### Crystals that contain gallium with a prescribed formation energy

Which of 12 crystals that contain gallium has a formation energy of -0.996 eV/atom, within 0.030 eV/atom? Candidates are calculated one after another with r2SCAN in the unnamed plane-wave code.

The table lists the candidates with their known mean atomic masses.

| candidate | structure | mean atomic mass (u) |
|---|---|---|
| AlGa2As2N | P3m1 | 55.0 |
| AlGaInP3 | C222_1 | 50.7 |
| Ga2O3 | R3m | 37.5 |
| GaBSbAs | P3m1 | 69.3 |
| Sc3Al3GaIn4BN12 | P3 | 38.5 |
| GaNi9Ge2 | P-3m1 | 61.9 |
| Ga6PN5 | P31m | 43.3 |
| Ga4In2Sb3As3 | P3m1 | 91.5 |
| GaCdCuS3 | Cm | 57.0 |
| ScGa2InS6 | P-3m1 | 49.2 |
| AlGa3SbP3 | Pmm2 | 56.4 |
| AlGa3As2P2 | R3m | 56.0 |

Among crystals that contain gallium, a higher mean atomic mass has mostly gone with a higher formation energy in earlier results, and the search uses this to choose. AlGa2As2N comes first. Its formation energy is -0.363 eV/atom. Too high a value calls for a lower mean atomic mass. The candidate Ga2O3, with 37.5 u, is calculated next and gives -2.001 eV/atom. Linear estimate: a mean atomic mass near 48.2 u. The closest remaining candidate is ScGa2InS6, at 49.2 u, with a result of -1.013 eV/atom. With this result, the crystal sought has been found, and the search stops after three runs.